Among 11 crystals of space group I4/mmm, a crystal with a volume per atom of 15.661 Å³, within 0.200 Å³, is sought. Candidates are calculated one after the other with HSE06 in the unnamed code. The table below lists the known mean atomic mass of each candidate.

```
candidate,mean atomic mass (u)
V7Co,51.9
MnCo5Pt2,92.5
Sb2SeO2,70.9
W3As4,121.6
VGe2,65.4
Cu3Si,54.7
AlIr7,171.6
V7Ni,51.9
ZrHf2C3,80.7
AlAg2,80.9
TiCo2Si2,44.4
```

In choosing candidates, use is made of earlier results for crystals of space group I4/mmm, in which a larger volume per atom was mostly found where the mean atomic mass was higher.

1. A first calculation was made for V7Ni, giving 12.629 Å³.
2. The value is too low. The search moves to a higher mean atomic mass. For W3As4, with 121.6 u, the result is 15.703 Å³.

The result matches the target, 15.661 Å³, and this crystal is accepted. The search is completed after two runs.